Target: a volume per atom of 12.85 Å³ for CuScO2 (P6_3/mmc), within 0.02 Å³. The setting varied is uniaxial strain along z, and the volume per atom is calculated with PBEsol using the unnamed code. Only the following settings can be checked: 0, +0.75, +1.5, +2.25 and +3 %.

At 0 %, the starting point, the result is 12.53 Å³.

Current result: too low. It is known that stretching a crystal usually gives it more volume. That points to +0.75 %, which gives 12.63 Å³.

Drawing a straight line through the last two results puts the target near +2.40 %. At +2.25 %, the nearest setting available, the result is 12.81 Å³.

The last step went the right way but not far enough, so +3 %, further on, is next. It gives 12.91 Å³.

Since the results for +2.25 % and +3 % enclose the target of 12.85 Å³ and both lie outside the tolerance, no available setting works. Of the two, +2.25 % is closer, giving 12.81 Å³. A straight line between them meets the target near +2.55 %.